### Tuning the in-plane stress of Nb3W4Mo (Cmm2) through the biaxial strain in the (001) plane

Our task concerns Nb3W4Mo (Cmm2). We look for the biaxial strain in the (001) plane at which its in-plane stress is -8.145 GPa, within 0.700 GPa. The calculations use PET-OMat-S and run in UPET. Only the following settings can be chosen for a run: -2, -1, +1 and +2 %.

The first run is at +1 %. It gives 3.418 GPa. The current value is too high. Here the physics helps, since more stretching needs more tensile stress. The next setting is therefore -2 %. It gives -8.434 GPa. The result is close enough to the target of -8.145 GPa. We can stop the search now. One last step is an interpolation between the runs. By that estimate, exactly -8.145 GPa lies at about -1.93 %.